Suppose we want the mean nearest-neighbour distance of AlP (zinc blende) to be 2.4831 Å, give or take 0.0050 Å. What share of P replaced by As is needed? Calculations with PET-OMat-S, using UPET 0.3.1, will tell us. Only the following settings are available for the runs: 0, 25, 50, 75 and 100 %.

A first run at 25 % returns 2.4014 Å. Since the result is too low and one point tells us nothing about the direction, we add a run at 75 %. This gives 2.4346 Å.

That step was in the right direction but fell short, so we continue to 100 %, which gives 2.4826 Å. That is close enough to the target of 2.4831 Å, and we can stop.